The Fermi velocity of crystals that contain nitrogen and the search for a target value

In this section I try to find which of 11 crystals that contain nitrogen has a Fermi velocity of 3.04 ×10⁵ m/s to within 0.20 ×10⁵ m/s, calculating the Fermi velocity of one candidate after another with MS-PBEl in VASP. The table below gives the volume per atom for each candidate, taken from earlier calculations.

| candidate | structure | volume per atom (Å³) |
|---|---|---|
| TiN | P6_3/mmc | 11.30 |
| NbGaN2 | P3m1 | 12.55 |
| HfTiCN | R3m | 10.98 |
| ZrTiCN | R3m | 11.27 |
| TiN | rock salt | 9.59 |
| NbAlN2 | P3m1 | 12.04 |
| ZrTiN2 | P-6m2 | 10.87 |
| WMoN2 | P3m1 | 11.71 |
| TiMoCN | R3m | 10.05 |
| NbVN2 | P3m1 | 11.90 |
| RuWN2 | P3m1 | 11.35 |

For crystals that contain nitrogen, earlier results indicate that a larger volume per atom usually goes together with a lower Fermi velocity. This helped in deciding which candidate to try. The first candidate is TiN (rock salt), whose Fermi velocity comes out as 7.33 ×10⁵ m/s. Because the last result is too high, NbVN2 was taken next, as its volume per atom of 11.90 Å³ is larger, and the calculation gives 2.87 ×10⁵ m/s. NbVN2 meets the target with 2.87 ×10⁵ m/s, so the search ends after two runs.